# Finding the biaxial strain in the (0001) plane at which Zn5Hg2TeS6 (R3m) reaches a target strain normal to the plane

This search varies the biaxial strain in the (0001) plane for Zn5Hg2TeS6 (R3m) until its strain normal to the plane comes within 0.10 % of 1.52 %. Each run uses PBEsol in Quantum ESPRESSO. Runs are possible only at -2, -1, +1 and +2 %.

Starting at −1 %, the calculation returns 0.80 %.

Because a crystal that is stretched in a plane usually gets thinner across it, a value that is too low calls for a step toward −2 %. That run yields 1.52 %.

This lies within the tolerance, so the search ends after two runs.